Goal: find which of 12 films that contain lithium comes to a surface energy of 1.126 J/m², within 0.040 J/m². I ran r2SCAN in VASP 6.6.1, one candidate after another. The table below gives the mean nearest-neighbour distance of each candidate, taken from earlier calculations.

| candidate | crystal structure | film | mean nearest-neighbour distance (Å) |
|---|---|---|---|
| Li2GePbS4(100) | I-42m | 9.7 Å | 2.365 |
| LiInSi2O6(001) | C2/c | 10.1 Å | 1.682 |
| LiLu2Pt(110) | Heusler | 4.8 Å | 2.799 |
| LiScO2(001) | P4_12_12 | 8.2 Å | 1.924 |
| Li2TiO3(010) | C2/c | 8.6 Å | 1.896 |
| Li5AlO4(010) | Pmmn | 6.4 Å | 1.809 |
| LiHg(110) | CsCl type | 9.2 Å | 2.822 |
| Li2CdGe(110) | Heusler | 4.5 Å | 2.789 |
| Li2GaAu(110) | F-43m | 4.4 Å | 2.556 |
| LiZn3(0001) | P6_3/mmc | 8.6 Å | 2.687 |
| LiGaSe2(110) | I-42d | 4.2 Å | 2.468 |
| LiPd2Sn(110) | Heusler | 4.4 Å | 2.680 |

Earlier results for films that contain lithium show that those with a larger mean nearest-neighbour distance mostly have a lower surface energy. I used this to guide the choice.

First candidate: LiHg(110), with 0.567 J/m².

Since the result is below the target, I picked Li2GePbS4(100), with a smaller mean nearest-neighbour distance of 2.365 Å. Its result is 0.460 J/m².

For Li2GePbS4(100) the value went the wrong way despite its mean nearest-neighbour distance. The rule of thumb does not hold every time, and I carried on. To bring the value up I chose Li5AlO4(010), with a smaller mean nearest-neighbour distance (1.809 Å). It gives 1.148 J/m².

That is close enough to 1.126 J/m², so the search ends with this crystal.